The question addressed here is what thickness of a hydrogen-capped film with (111) faces gives Si (diamond) a minimum direct gap of 2.396 eV, allowing a deviation of 0.020 eV. It is answered by calculations with LAK in VASP. All calculations start from structures relaxed with PBEsol. The available settings are limited to 6.3, 9.4, 12.6 and 15.7 Å.

A first calculation at 6.3 Å gives a value of 2.707 eV.

With the first run at the outermost setting and its value too high, only settings on the opposite side are left to consider. The next run, at 9.4 Å, gives 2.532 eV.

The last step went in the right direction but not far enough, so the next run is at 12.6 Å, which gives 2.453 eV.

Since the last change was in the correct direction but insufficient, 15.7 Å is tried next and yields 2.402 eV.

This agrees with the target of 2.396 eV within the tolerance, and the search ends after four runs.